# Effect of pressure on the Fermi velocity of Cu2AgSn (F-43m)

The search determines the pressure at which the Fermi velocity of Cu2AgSn (F-43m) reaches 12.86 ×10⁵ m/s to within 0.05 ×10⁵ m/s, using PBE calculations in Elk. Structural relaxation preceded the calculations and was done with PBEsol. Results are available solely for 0, 4, 8 and 16 GPa.

The search starts at 0 GPa, with 12.25 ×10⁵ m/s.
The next run uses 4 GPa and gives 12.60 ×10⁵ m/s. It lies on the only remaining side, because the first run, at an extreme setting, was too low.
A linear estimate places the target at about 7.0 GPa. The run at the nearest setting, 8 GPa, yields 12.88 ×10⁵ m/s.
The target of 12.86 ×10⁵ m/s is thus met within the tolerance.